**Selection by estimated Vickers hardness from crystals that contain silicon**

Target: estimated Vickers hardness of 18.1 GPa (tolerance 0.6 GPa). Candidates: 9 crystals that contain silicon. Method: GFN1-xTB, tblite 0.8.0, one candidate per run. Values of the volume per atom, known from earlier calculations, are:

```
candidate	structure	volume per atom (Å³)
SiGe	P3m1	23.1
SiC5	P-3m1	7.3
Si2Ge3Sn	Cc	24.4
SiGe5C2	P-42m	18.1
SiGe3Sn2	Cm	26.4
Si5SnC6	R3	11.6
SiGeSn2	Imm2	27.8
SiGe3Sn2	P3m1	26.4
SiGe8Sn3	P31m	25.9
```

In earlier results for crystals that contain silicon, volume per atom and estimated Vickers hardness mostly move in opposite directions: a larger volume per atom means a lower estimated Vickers hardness. This informs which candidate is tried.

The search starts with SiGe5C2, which gives 6.9 GPa. The result falls short of the target. The next choice, Si5SnC6, has a smaller volume per atom of 11.6 Å³ and gives 18.0 GPa. This crystal fits the search, which ends after two runs.